### Strain along [110] under uniaxial stress as a handle on the Fermi velocity of Ti2AlGa (P4/mmm)

Using PBE in GPAW, we vary the strain along [110] under uniaxial stress for Ti2AlGa (P4/mmm) until its Fermi velocity comes to 3.485 ×10⁵ m/s, within 0.009 ×10⁵ m/s. We can run the calculations at 0, +1.5, +3 and +4.5 %, and at no other settings.

Starting at 0 %, we get 3.514 ×10⁵ m/s.
Since the first run already used a setting at the edge of the range and gave too high a value, only one direction is left. The run with +3 % gives 3.461 ×10⁵ m/s.
A linear estimate from the last two runs puts the target near +1.6 %. We run at +1.5 %, the closest setting available, and get 3.506 ×10⁵ m/s.
No setting meets the target of 3.485 ×10⁵ m/s. The neighbouring settings +1.5 % and +3 % give results on either side of it, but neither falls within the tolerance. The closer one is +1.5 %, with 3.506 ×10⁵ m/s. A straight line between the two results reaches the target at about +2.2 %.